Calculations with GLLB-SC in GPAW are used to find the pressure at which the minimum direct gap of Ag2Se (Pn-3m) equals 2.973 eV to within 0.004 eV. Relaxation of the structures had been done separately with LDA. Calculations are restricted to the settings 0, 0.5, 1 and 1.5 GPa.

Run 1 at 0 GPa: 2.946 eV.

Setting 0.5 GPa was chosen next. The first run, at the end of the available range, had given a value below the target, which leaves only settings on one side. The run with 0.5 GPa gives 2.974 eV. This agrees with the target within tolerance, which ends the search.